Number of layers as a control on the minimum direct gap of SnSeS (P3m1)

The aim here is to find the number of layers at which SnSeS (P3m1) attains a minimum direct gap of 2.089 eV, to within 0.030 eV. The minimum direct gap is computed with HSE06@PBE in GPAW 26.7.0. Before these calculations, the crystal structures had been relaxed with PBE+D3(BJ). It should be kept in mind that the calculations were restricted to 1, 2, 3 and 4 layers.

We begin at 2 layers, where the calculation yields 1.873 eV.

The value is too low, but with only one point the direction is unclear. A run at 1 layer gives 2.097 eV.

That result is close enough to the target, so no further runs are needed. In total the search took two runs.